This search finds the strain along [001] under uniaxial stress that brings the density of BaSrHfTiO6 (Pmmm) to 6.711 g/cm³, with a tolerance of 0.005 g/cm³. All runs were done with PBE+U in SIESTA. Only the settings -3, -2, -1 and 0 % can be used here, so any value in between has to be judged from these runs.

At 0 %, the result is 6.640 g/cm³.
At this point the result is too low. It is known that stretching a crystal usually lowers its density. Following that, the next run uses -2 %, and the value there is 6.709 g/cm³.
That meets the target within the tolerance, which ends the search after two runs.